Here the question is which of 12 crystals of space group P4/mmm reaches a bulk modulus of 157.3 GPa, within 6.0 GPa. The candidates are calculated with PBE in VASP, one at a time. Earlier calculations already give the mean nearest-neighbour distance of each candidate, as listed in the table below.

| candidate | mean nearest-neighbour distance (Å) |
|---|---|
| CsTlI2 | 3.83 |
| InAlN2 | 2.22 |
| KCuO | 2.16 |
| ZrAlC2 | 2.23 |
| TiAl6W | 2.70 |
| HfVCN | 2.16 |
| Mg2CdSbCl3 | 2.76 |
| Ba2CaPbO | 2.85 |
| CaZrSO2 | 2.33 |
| SrZr2SnO6 | 2.26 |
| Sc3InN4 | 2.25 |
| Cd2SeS | 2.82 |

Earlier results for crystals of space group P4/mmm show that those with a larger mean nearest-neighbour distance mostly have a lower bulk modulus, and this guides the choice of candidates. The first candidate is ZrAlC2, with a bulk modulus of 187.8 GPa. This is too high, so a crystal with a larger mean nearest-neighbour distance comes next: CaZrSO2, with 2.33 Å. It gives 111.8 GPa. Below the target: a smaller mean nearest-neighbour distance is needed, and Sc3InN4, at 2.25 Å, gives 187.2 GPa. Too high. SrZr2SnO6, with a larger mean nearest-neighbour distance of 2.26 Å, comes next. It yields 154.8 GPa. That is close enough to 157.3 GPa, and the search ends with this crystal.